### Search over biaxial strain in the (110) plane for a chosen density of ScNbSi2O8 (I-4m2)

Target: a density of 4.238 g/cm³ for ScNbSi2O8 (I-4m2), within 0.006 g/cm³. Calculations with MACE-MPA-0 in MACE search over biaxial strain in the (110) plane. The search is limited to runs at -3.6, -2.4, -1.2 and 0 %.

The first run, at 0 %, gives 4.112 g/cm³. So far the result is too low, and stretching a crystal usually lowers its density. The search therefore moves to -2.4 %: 4.195 g/cm³. A straight line through the last two runs reaches the target at about -3.6 %. The nearest available setting, -3.6 %, gives 4.236 g/cm³. The result lies within tolerance, and the search is complete after three runs.